### Target lattice parameter c of MgAlInO4 (R3m): search over the share of In replaced by Sc

The lattice parameter c of MgAlInO4 (R3m) is to be brought to 25.3083 Å, within 0.0200 Å, by choosing the share of In replaced by Sc. Calculations use SevenNet-0 in SevenNet 0.13.0. Only the settings 0, 33.3, 66.7 and 100 % are available for calculation.

The search starts at 66.7 %, which gives 25.2213 Å. This value is too low. One run does not show which way to move, so a second run is made at 33.3 %. It gives 25.3028 Å. The deviation from 25.3083 Å is within the tolerance. In total, the search took two runs.